### Target mean nearest-neighbour distance within a set of crystals that contain tungsten

We look for a crystal among 15 crystals that contain tungsten with a mean nearest-neighbour distance of 2.138 Å, to within 0.040 Å. Each run covers one candidate, with PET-MAD-S 1.6 in UPET.

The candidates and their known mean atomic masses are listed below.

```json
[
  {"candidate": "TiNb5W2C4 (Pm)", "mean atomic mass (u)": 77.34},
  {"candidate": "Al2WMo (C2/m)", "mean atomic mass (u)": 83.44},
  {"candidate": "WSiO4 (Pnc2)", "mean atomic mass (u)": 45.99},
  {"candidate": "TiIr2W (Pmm2)", "mean atomic mass (u)": 154.04},
  {"candidate": "SrWO4 (I4_1/a)", "mean atomic mass (u)": 55.91},
  {"candidate": "HfWO4 (P4/mmm)", "mean atomic mass (u)": 71.05},
  {"candidate": "TiWSiGe (Pmm2)", "mean atomic mass (u)": 83.11},
  {"candidate": "WSO6 (R-3)", "mean atomic mass (u)": 38.99},
  {"candidate": "WMoSi2Ge2 (Cmmm)", "mean atomic mass (u)": 80.20},
  {"candidate": "Ta2NbWS8 (P2/m)", "mean atomic mass (u)": 74.59},
  {"candidate": "HfWO5 (Pmm2)", "mean atomic mass (u)": 63.19},
  {"candidate": "ZrTa4W3C8 (R3m)", "mean atomic mass (u)": 91.41},
  {"candidate": "W2MoSi3Ge3 (Cm)", "mean atomic mass (u)": 85.09},
  {"candidate": "W3Mo (Cu3Au type)", "mean atomic mass (u)": 161.87},
  {"candidate": "WMo4 (I4/m)", "mean atomic mass (u)": 113.53}
]
```

Among crystals that contain tungsten, a higher mean atomic mass has mostly gone with a larger mean nearest-neighbour distance in earlier results, and the choice follows this. Starting with Al2WMo, we obtain a mean nearest-neighbour distance of 2.695 Å. Above target. The next candidate, WSO6, has a lower mean atomic mass of 38.99 u and gives 1.674 Å. A straight line through the last two results puts the target at a mean atomic mass of about 59.19 u. Of the remaining candidates, SrWO4 comes nearest (55.91 u) and gives 1.917 Å. A straight line through the last two results meets the target at a mean atomic mass of about 71.30 u, so we calculate HfWO4, the nearest remaining at 71.05 u, and get 2.143 Å. This crystal is therefore the one looked for. Search complete after four runs.